**Which value of the biaxial strain in the (0001) plane brings Al3GaSb4 (R3m) to the wanted in-plane stress**

To see where the in-plane stress of Al3GaSb4 (R3m) comes to -1.31 GPa within 0.20 GPa, I varied the biaxial strain in the (0001) plane and calculated each case with PBE in VASP. Of all the settings, only -1.5, -0.75, +0.75 and +1.5 % are open to me for runs.

The first calculation was at -0.75 %. It came out at -0.84 GPa. The last result was too high, and since more stretching needs more tensile stress, -1.5 % was the sensible next setting. That run gave -1.73 GPa. I could not find a setting within the tolerance. The target, -1.31 GPa, lies between what I got for -1.5 % and for -0.75 %, which are next to each other in the list. -1.5 % is closer, with -1.73 GPa, and linear interpolation suggests the target would be reached near -1.15 %.